One candidate at a time, calculations with PBEsol in the unnamed code determine the transverse speed of sound until one of 8 crystals that contain phosphorus gives 4.393 km/s within 0.060 km/s. Below, the table shows the mean atomic mass of each candidate, available beforehand.

```
candidate,structure,mean atomic mass (u)
In6AsPN4,P3m1,70.9
Al2In4PN5,P3m1,51.2
Mg2Si2AsP3,C2,34.1
PNO,I2_12_12_1,20.3
Al4AsP3,Cm,34.5
Al5GaAs3P3,Cm,43.5
Be2SiSnP4,I-4,36.1
Ga2CuPSe2,I-4m2,65.3
```

Among crystals that contain phosphorus, a higher mean atomic mass mostly goes with a lower transverse speed of sound, according to earlier results. The search uses this to choose candidates.

Starting with Al5GaAs3P3, the search obtains 3.595 km/s.

Too low. A candidate with a lower mean atomic mass follows, namely PNO at 20.3 u, and yields 4.434 km/s.

This crystal is the one the search looks for, so the search stops here.